The target is a pressure of -1.28 GPa for PbS (rock salt). A deviation of up to 0.30 GPa is acceptable. We change the isotropic strain and calculate with PBE in the unnamed code. Only the following settings can be chosen for a run: -3, -1.5, -1, -0.5, +0.5, +1, +1.5, +2, +2.5 and +3 %.

First we try +0.5 %. We obtain -0.77 GPa. The current value is too high. Here the physics helps, since compressing the lattice raises the pressure. The next setting is therefore +2 %. It gives -2.76 GPa. A linear estimate from the last two runs points to about +0.88 %. We cannot use that exact value. The closest setting is +1 %, and it gives -1.48 GPa. That is what we wanted. The target of -1.28 GPa is reached within the tolerance, and the search ends after three runs.